Target: a density of 15.52 g/cm³ for CuPt (P3m1), within 0.01 g/cm³. Setting: biaxial strain in the (0001) plane. Method: MEAM in LAMMPS. Calculations are available only at 0, +0.75, +1.5 and +2.25 %.

The search begins at 0 %, with a result of 15.60 g/cm³. The current result is too high. It is known that stretching a crystal usually lowers its density. The search therefore moves to +0.75 %, which gives 15.52 g/cm³. This is within the tolerance of the target, so the search stops.